# On the biaxial strain in the (001) plane required for a chosen mean nearest-neighbour distance in SrNb2PbO6 (P4/mmm)

This study identifies, by calculation, the biaxial strain in the (001) plane required for the mean nearest-neighbour distance of SrNb2PbO6 (P4/mmm) to equal 2.207 Å within 0.001 Å. All runs use optB88-vdW as implemented in SIESTA 5.4.2. No settings other than 0, +1, +2 and +3 % were included in the calculations.

The first calculation, at 0 %, gives 2.199 Å. The present value is too low. Because stretching a crystal usually moves its atoms apart, the appropriate next setting is +1 %, and this yields 2.207 Å. Agreement with 2.207 Å is thus achieved within the tolerance, concluding the search after two runs.